WGe2 (I4/mmm): the strain along [001] under uniaxial stress required for a prescribed volume per atom

Calculations at the PBEsol level in GPAW were used to locate the strain along [001] under uniaxial stress at which WGe2 (I4/mmm) attains a volume per atom of 15.06 Å³, to within 0.01 Å³. Runs can be carried out only at -1.5, -0.75, 0, +0.75 and +1.5 %, with no intermediate settings.

We began at 0 %, which yields 14.93 Å³. With the current value too low, the choice of the next setting follows from the fact that stretching a crystal usually gives it more volume. Accordingly, +1.5 % is calculated next and yields 15.06 Å³. Since this is within the tolerance, the search is complete after two runs.